The biaxial strain in the (100) plane that gives AlGa3O6 (Cm) a chosen volume per atom

The target is a volume per atom of 11.15 Å³ for AlGa3O6 (Cm), with a tolerance of 0.01 Å³. The setting varied is the biaxial strain in the (100) plane. Each run uses GFN1-xTB in tblite. Runs were possible only at the settings -0.5, 0, +0.5 and +1 %.

We begin at 0 %. The result is 11.06 Å³.

The result so far is too low. It is known that stretching a crystal usually gives it more volume. The next run therefore uses +1 %. It gives 11.15 Å³. This is close enough to the target value of 11.15 Å³. The search therefore ends.